To find the biaxial strain in the (100) plane that gives GaSbTeSe2 (Cm) a volume per atom of 25.23 Å³ (within 0.02 Å³), I ran VASP 6.6.1 with PBE+D3(BJ) at several settings. We can only run it at -1.5, -1, -0.5 and 0 %.

The first run, at 0 %, gave 25.52 Å³. The value so far is too high. We know that stretching a crystal usually gives it more volume. So I tried −0.5 % next. It gives 25.41 Å³.

A linear estimate from the last two runs puts the target near −1.32 %. I used −1.5 %, the closest setting available. The result was 25.19 Å³. The runs at −1.5 % and −0.5 % bracket the target. Next was −1 %, in between. That gave 25.30 Å³. The search ends without a match. The target of 25.23 Å³ lies between the results for −1.5 % and −1 %, which are neighbouring settings. Both miss the tolerance. −1.5 % comes closest, with 25.19 Å³. A line between the two points gives about −1.32 %.